# Picking a crystal by its formation energy from crystals of space group P4/mmm

Here the search runs over crystals, not settings: 10 crystals of space group P4/mmm, each calculated in turn with PBEsol in VASP 6.6.1, until one has a formation energy of -2.21 eV/atom within 0.10 eV/atom.

The table below lists the mean nearest-neighbour distance of every candidate, taken from earlier calculations.

| candidate | mean nearest-neighbour distance (Å) |
|---|---|
| YScAl2N4 | 2.14 |
| TaRuPb2O6 | 2.12 |
| TiAlC2 | 2.14 |
| Zn2FeW | 2.61 |
| HgSiSb2 | 3.03 |
| Ba2HfTiO6 | 2.18 |
| Sc5GaN6 | 2.19 |
| K4SrSe2I2 | 3.18 |
| La2TiRuO6 | 2.09 |
| CoNi | 2.42 |

Among crystals of space group P4/mmm, a larger mean nearest-neighbour distance mostly goes with a higher formation energy, according to earlier results. This helps us choose.

First comes Ba2HfTiO6: -3.34 eV/atom. Too low. We pick a crystal with a larger mean nearest-neighbour distance, Zn2FeW (2.61 Å), and get 0.18 eV/atom. Draw a straight line through the last two results: it reaches the target at a mean nearest-neighbour distance of about 2.32 Å. Among those left, CoNi with 2.42 Å is nearest. Its result is 0.01 eV/atom. The result is above the target, so we move to a smaller mean nearest-neighbour distance. The crystal Sc5GaN6, at 2.19 Å, gives -1.74 eV/atom. Here the search finds nothing. Going by the results and by the rule that guided the search, the mean nearest-neighbour distance of the wanted crystal should lie between 2.18 Å and 2.19 Å. No untried candidate has a mean nearest-neighbour distance in that range. Of all results, the one for Sc5GaN6 came closest, at -1.74 eV/atom.